For Ta2VMn (P2/m), the aim is to locate the biaxial strain in the (001) plane at which the volume per atom equals 15.435 Å³ within 0.030 Å³. The runs below were done with PBE in GPAW. Calculations for this entry are available only at -2, -1, 0, +1 and +2 %.

The opening run is made at 0 % and comes out at 15.300 Å³. The value so far is too low, and since stretching a crystal usually gives it more volume, the next setting to try is +2 %, which gives 15.616 Å³. By a linear estimate from the last two runs, the target should lie near +0.9 %. Using the closest available setting, +1 %, gives 15.451 Å³. The result lies within the allowed deviation from the target, so the search ends after three runs.